At which biaxial strain in the (0001) plane does the density of LiCoO2 (R-3m) reach 5.14 g/cm³, within 0.01 g/cm³? Calculations with PBEsol in Quantum ESPRESSO 7.5 answer this. Only the settings -1.2, 0, +1.2 and +2.4 % are available for a run, and the search stays within them.

The search begins at +1.2 %, which gives 5.06 g/cm³. So far the value is too low. We know that stretching a crystal usually lowers its density. This points to -1.2 % as the next setting, and it yields 5.23 g/cm³. A linear estimate from the last two runs puts the target near +0.1 %. We run the nearest available setting, 0 %, and obtain 5.14 g/cm³. The search ends here, since the result matches 5.14 g/cm³ within the tolerance.